## Which biaxial strain in the (001) plane gives ZrHfO4 (I4_1/a) the wanted density

To find the biaxial strain in the (001) plane that gives ZrHfO4 (I4_1/a) a density of 7.73 g/cm³ within 0.02 g/cm³, I ran PET-OMat-S calculations in UPET. The available settings for runs are 0, +1, +2 and +3 %, and no others.

The first setting is 0 %. The result is 8.10 g/cm³.

The value so far is too high. Since stretching a crystal usually lowers its density, the next run was +1 %, which gave 7.97 g/cm³.

Drawing a straight line through the last two results puts the target near +2.8 %. I ran the nearest setting, +3 %, and got 7.72 g/cm³.

This lies within the tolerance of the target, which ends the search.